Search over pressure for a target density of MgO (P3m1)

We search for the pressure that brings the density of MgO (P3m1) to 2.84 g/cm³ ± 0.01 g/cm³, using PBEsol in the unnamed code. Calculations are available only at -2, -1, 0, 0.3, 0.7, 1.5, 3, 7.5 and 10 GPa.

The search begins at 3 GPa, with a result of 2.87 g/cm³. Because pressure raises the density, a value that is too high points to 0 GPa as the next setting. That run gives 2.80 g/cm³.

A straight line through the two latest results crosses the target at roughly 1.71 GPa. With 1.5 GPa as the nearest available setting, the run gives 2.84 g/cm³. This meets the target: at 1.5 GPa the value is 2.84 g/cm³, after three runs.